Which of the crystals of space group P-43m that contain phosphorus meets a target lattice parameter a

Among 9 crystals of space group P-43m that contain phosphorus, which one reaches a lattice parameter a of 6.025 Å, within 0.050 Å? Calculations with r2SCAN in GPAW go through them one at a time. Here is the mean atomic mass of every candidate, which is known beforehand.

| candidate | mean atomic mass (u) |
|---|---|
| AlB3P4 | 22.9 |
| Al3BP4 | 27.0 |
| GaB3P4 | 28.3 |
| In4SbP3 | 84.2 |
| AlIn3P4 | 61.9 |
| In4As3P | 89.4 |
| In3BP4 | 59.9 |
| Ga3BP4 | 43.0 |
| Nb2Cd3P4 | 71.9 |

For crystals of space group P-43m that contain phosphorus, earlier data suggest the mean atomic mass and the lattice parameter a mostly rise together: a higher mean atomic mass usually means a larger lattice parameter a. This steers the search.

1. The first candidate is Ga3BP4, with a lattice parameter a of 5.251 Å.
2. Too low, so the next pick has a higher mean atomic mass. That is In4SbP3, at 84.2 u, and it comes out at 6.059 Å.

This crystal meets the target, so the search is done.